Finding a crystal with a given shear modulus among crystals that contain aluminium

The aim was to find, among 13 crystals that contain aluminium, a crystal with a shear modulus of 99.2 GPa within 5.0 GPa. Calculations used PBEsol in VASP 6.6.1, one candidate after another. The table below lists the formation energy of each candidate from earlier calculations.

| candidate | structure | formation energy (eV/atom) |
|---|---|---|
| AlGa2N3 | P3m1 | −0.92 |
| AlGa2As2P | I-4m2 | −0.37 |
| AlAgHg2Te4 | I-42m | −0.22 |
| Al2Ga2B3As7 | I-4m2 | −0.04 |
| Al2GaInSb4 | Pm | −0.08 |
| LiAlAg2 | Heusler | −0.27 |
| AlB2N3 | Cmc2_1 | −1.27 |
| AlPSe4 | I-4 | −0.35 |
| TiAl2 | fluorite | 0.28 |
| Al2GaIn2As5 | Cm | −0.30 |
| Y3AlC | Pm-3m | −0.45 |
| YSc2AlN4 | Cmmm | −1.73 |
| Al6Sb2AsP3 | C2 | −0.35 |

Earlier results for crystals that contain aluminium show that those with a higher formation energy mostly have a lower shear modulus. We used this to guide the choice.

For TiAl2, the first candidate, the shear modulus is 8.7 GPa. To raise the result, we chose AlGa2N3, whose formation energy is lower (−0.92 eV/atom). This gives 110.2 GPa. The linear estimate for the formation energy is −0.79 eV/atom. Among those left, Y3AlC is closest, at −0.45 eV/atom. Its value is 65.6 GPa. The search ends here with no result. The formation energy sought lies between −0.92 eV/atom and −0.45 eV/atom, as follows from the computed values and the search rule. None of the uncomputed candidates falls in this window. The closest result remains that of AlGa2N3, at 110.2 GPa, against a target of 99.2 GPa.